The aim is to determine the share of O replaced by S for which Li3AlGa2O6 (C2/m) attains a band gap of 1.64 eV, within a tolerance of 0.06 eV. The calculations are carried out in VASP 6.6.1 with PBE+D3(BJ). The crystal structures had been relaxed with PBEsol before these calculations were performed. Calculations are available only at the following settings: 0, 16.7, 50, 83.3 and 100 %.

Starting at 16.7 %, the value obtained is 3.19 eV. As the result exceeds the target and the direction of change is not yet known, a further run follows at 50 %, giving 2.46 eV. The straight line defined by the last two runs meets the target at approximately 87 %. The next run is therefore made at 83.3 %, the nearest available setting, giving 1.66 eV. This value meets the target of 1.64 eV within the tolerance, which concludes the search.